The goal was to find, among 14 crystals of space group Cmmm, a crystal with a density of 6.628 g/cm³, give or take 0.200 g/cm³. Candidates were calculated one by one with PBEsol in GPAW 26.7.0. The table gives the mean atomic mass of each candidate, known in advance.

```json
[
  {"candidate": "PtIr", "mean atomic mass (u)": 194},
  {"candidate": "InTl2Br3", "mean atomic mass (u)": 127},
  {"candidate": "MgSc2V2Cd", "mean atomic mass (u)": 55},
  {"candidate": "TaBiSe4", "mean atomic mass (u)": 118},
  {"candidate": "RuSiO4", "mean atomic mass (u)": 32},
  {"candidate": "Co2NiRu", "mean atomic mass (u)": 69},
  {"candidate": "Al4NiAgIr2", "mean atomic mass (u)": 82},
  {"candidate": "SnPb3Se4", "mean atomic mass (u)": 132},
  {"candidate": "Zr3VC4", "mean atomic mass (u)": 47},
  {"candidate": "MgW", "mean atomic mass (u)": 104},
  {"candidate": "Mn2NiPt", "mean atomic mass (u)": 91},
  {"candidate": "YTaO4", "mean atomic mass (u)": 56},
  {"candidate": "Cu3Rh", "mean atomic mass (u)": 73},
  {"candidate": "Ta3WS8", "mean atomic mass (u)": 82}
]
```

Previous calculations on crystals of space group Cmmm had shown a tendency for the density to be higher when the mean atomic mass was higher. That tendency guided which candidate came next.

The calculation for InTl2Br3, the first candidate, gave 7.146 g/cm³.

Since the value was above the target, TaBiSe4 was tried next, with a lower mean atomic mass of 118 u. The result was 7.101 g/cm³.

The value was too high, pointing to a lower mean atomic mass. The next candidate, MgW with 104 u, gave 10.391 g/cm³.

With MgW, the result drifted away from the target, showing that the mean atomic mass was not the whole story. The search carried on. Since the value was above the target, Co2NiRu was tried next, with a lower mean atomic mass of 69 u. The result was 10.257 g/cm³.

That was too high, so the next candidate had a lower mean atomic mass: RuSiO4, with 32 u. It gave 5.865 g/cm³.

According to a linear estimate, the target corresponded to a mean atomic mass of about 38 u. The best match left was Zr3VC4, at 47 u, giving 6.615 g/cm³.

With that result, the search had found its crystal after six runs.